We seek the biaxial strain in the (001) plane at which the density of AlGaBiAs (I2_12_12_1) comes to 5.794 g/cm³, within 0.010 g/cm³. Each run is a calculation with r2SCAN in VASP. Calculations can be run only at the settings -2, -1, 0, +1 and +2 %.

We begin at 0 %. The result is 5.848 g/cm³. At this stage the value is too high. Because stretching a crystal usually lowers its density, the search moves to +1 %. The result is 5.788 g/cm³. This lies within the tolerance. The search ends here. The exact target of 5.794 g/cm³ would lie at roughly +0.90 %, by interpolation between the runs.